# Search for the share of Au replaced by Li at which MgAu (CsCl type) reaches a target density of states near the Fermi level

For MgAu (CsCl type), the share of Au replaced by Li is varied until the density of states near the Fermi level is 0.284 states/eV per atom within 0.002 states/eV per atom. All runs use PBEsol in VASP. The available settings are limited to 0, 33.3, 66.7 and 100 %.

The search starts at 0 %, with a result of 0.279 states/eV per atom.

The result of the first run, made at an end of the range, is too low. Only settings on one side are left, and 33.3 % comes next, giving 0.285 states/eV per atom. The result is within the tolerance, and the search stops.